Our target is a volume per atom of 17.01 Å³ for SnSiO4 (P2), within 0.02 Å³. We vary the share of Si replaced by Ge and calculate each setting with SevenNet-0 in SevenNet. At present the workflow accepts just the settings 0, 33.3, 66.7 and 100 %.

We start at 66.7 % and get 16.89 Å³.

Since the value is too low and one point gives no direction, we make a second run at 100 %. It yields 17.01 Å³. This lies within the tolerance, and the search closes after two runs.